## Finding the share of In replaced by Ga that gives InP (rock salt) a chosen density

The aim is to find the share of In replaced by Ga at which InP (rock salt) has a density of 5.2 g/cm³, within 0.1 g/cm³. The runs were made with BEEF-vdW in VASP 6.6.1. Calculations can be run only at the settings 0, 25, 50, 75 and 100 %, so the answer has to be taken from among these values.

A first run is made at 0 %. It gives 5.6 g/cm³.

The search began at the edge of the available settings, where the result came out too high. This leaves one direction open, and the run with 50 % gives 5.2 g/cm³. This is close enough to the target to fall within the tolerance, and the search finishes with two runs.